For Sc2Ge2O7 (C2/m), we want to find the biaxial strain in the (100) plane at which the mean nearest-neighbour distance comes to 1.811 Å, within 0.001 Å. We answer this with calculations using MACE-MPA-0+D3(BJ) in MACE. We cannot choose any setting we like here. The only ones we can run are -1.5, -0.75, 0, +0.75 and +1.5 %.

The first run, at +0.75 %, gives 1.818 Å. The value so far is too high. We know that stretching a crystal usually moves its atoms apart, so the next setting should lie on the side this points to. We try -0.75 %, which gives 1.811 Å. This is within the tolerance, so we stop. In total the search needed two runs.